For YN (rock salt), we look for the biaxial strain in the (111) plane that brings the volume per atom to 14.06 Å³, within 0.02 Å³. The runs are done with WC in GPAW 26.7.0. Runs can only be done at -1.5, -1, -0.5 and 0 %. Nothing in between is available.

The first run, at 0 %, gives 14.28 Å³. The value so far is too high. Since stretching a crystal usually gives it more volume, the next run moves to -1 %, which gives 14.07 Å³. This lies within the tolerance, and the search ends.